# Matching a target band gap among crystals of space group P3_121 that contain oxygen

The question is which of the 11 crystals of space group P3_121 that contain oxygen reaches a band gap of 8.4 eV within 0.2 eV. Each candidate gets its own calculation with PBE0@PBE in GPAW 26.7.0. The structures were relaxed with PBEsol before these calculations. Known beforehand is the mean atomic mass of every candidate:

| candidate | mean atomic mass (u) |
|---|---|
| CO2 | 14.7 |
| GeO2 | 34.9 |
| SnO2 | 50.2 |
| SrLi2SiO4 | 24.2 |
| Li2SiPbO4 | 39.1 |
| GaPO4 | 27.4 |
| SiO2 | 20.0 |
| AlPO4 | 20.3 |
| GaAsO4 | 34.8 |
| AlAsO4 | 27.7 |
| BPO4 | 17.6 |

Among crystals of space group P3_121 that contain oxygen, those with a higher mean atomic mass mostly have a smaller band gap. Earlier results show this. The search uses it.

The first calculation, for GaAsO4, gives 5.9 eV. The value is too low. So the next pick is AlPO4, whose mean atomic mass is lower, at 20.3 u. It gives 8.4 eV. This crystal is the one sought. No further candidates need checking.